Among 12 films with (11-20) faces, a crystal with an electron affinity of 3.981 eV (tolerance 0.060 eV) is sought. Each candidate is calculated separately with r2SCAN+rVV10 in the unnamed plane-wave code. Atomic positions and cell parameters were taken from a preceding PBEsol relaxation. For each candidate, the band gap from earlier calculations is as follows.

| candidate | crystal structure | film | band gap (eV) |
|---|---|---|---|
| In3AsPN(11-20) | P3m1 | 6.0 Å | 0.7 |
| CdHg4Te4Se(11-20) | R3m | 6.8 Å | 1.1 |
| Zn3Hg2TeS4(11-20) | – | 8 Å, Te at the surface | 1.9 |
| Zn3Hg2SeS4(11-20) | – | 8 Å, Se at the surface | 1.8 |
| Zn3Hg2S5(11-20) | – | 8 Å, S at the surface | 1.8 |
| AlIn4As2P3(11-20) | R3m | 8.3 Å | 1.5 |
| AlInAsP(11-20) | R3m | 8.1 Å | 1.6 |
| GeSnPb3C3(11-20) | P3m1 | 7.9 Å | 0.4 |
| CaFeSO(11-20) | P6_3mc | 7.5 Å | 0.6 |
| GaIn3AsN3(11-20) | P3m1 | 7.1 Å | 0.1 |
| Al2GaSb3(11-20) | P3m1 | 4.3 Å | 1.5 |
| La3YO6(11-20) | P3m1 | 7.7 Å | 3.2 |

Among films with (11-20) faces, a larger band gap has mostly gone with a smaller electron affinity in earlier results. The next candidate is chosen on this basis.

Starting with La3YO6(11-20), the calculation yields an electron affinity of 1.041 eV. Below target. Selecting a smaller band gap: In3AsPN(11-20), band gap 0.7 eV, result 4.483 eV. The two most recent results, on a straight line, reach the target at a band gap of approximately 1.1 eV. Calculated next: CdHg4Te4Se(11-20) (1.1 eV), with 4.121 eV. Since the value exceeds the target, the search moves to a larger band gap. AlIn4As2P3(11-20), at 1.5 eV, gives 3.926 eV. This is the crystal that was looked for. No further candidates are examined.